Biaxial strain in the (0001) plane as a route to a target mean nearest-neighbour distance in Sc3AlGa2N6 (P3m1)

For Sc3AlGa2N6 (P3m1), the aim is a mean nearest-neighbour distance of 1.9833 Å, within 0.0010 Å, and the biaxial strain in the (0001) plane needed for it is sought through calculations with MACE-MPA-0 in MACE. Runs could be performed at -1.5, 0, +1.5 and +3 % and at no other settings.

The search begins at +3 %, which gives 2.0069 Å. Here the value was too high, and stretching a crystal usually moves its atoms apart. The next setting chosen on that basis was 0 %, giving 1.9914 Å.

Drawing a straight line through the last two results puts the target near -1.6 %, so the next run is at -1.5 %, the closest setting available. It gives 1.9827 Å. That result is within the tolerance, and no further runs were needed.